Screening crystals of space group R-3 for a target longitudinal speed of sound

We search 9 crystals of space group R-3 for a longitudinal speed of sound of 4.7 km/s, within 0.1 km/s. One candidate is calculated at a time, with MACE-MPA-0 in MACE 0.3.16.

The table lists the mean atomic mass of each candidate. These values are already known.

```json
[
  {"candidate": "Y2TeO6", "mean atomic mass (u)": 44.60},
  {"candidate": "CaLa2SiO6", "mean atomic mass (u)": 44.20},
  {"candidate": "Mn5CuSe6", "mean atomic mass (u)": 67.67},
  {"candidate": "La2TiPbO6", "mean atomic mass (u)": 62.89},
  {"candidate": "Li2TaNbO6", "mean atomic mass (u)": 38.37},
  {"candidate": "PdPt3Se8", "mean atomic mass (u)": 110.29},
  {"candidate": "ScInB2O6", "mean atomic mass (u)": 27.74},
  {"candidate": "LaZn2SbO6", "mean atomic mass (u)": 48.74},
  {"candidate": "MgHgC2O6", "mean atomic mass (u)": 34.49}
]
```

The choice follows a trend seen in earlier results for crystals of space group R-3. When the mean atomic mass is higher, the longitudinal speed of sound is mostly lower.

1. We start with Mn5CuSe6. It gives 3.8 km/s.
2. This falls short. The next candidate, LaZn2SbO6, has a lower mean atomic mass of 48.74 u. Its result is 5.7 km/s.
3. A straight line through the last two results points to a mean atomic mass of about 58.70 u. So La2TiPbO6, with 62.89 u, is next. This gives 4.7 km/s.

The target is met by La2TiPbO6, with 4.7 km/s, after three runs.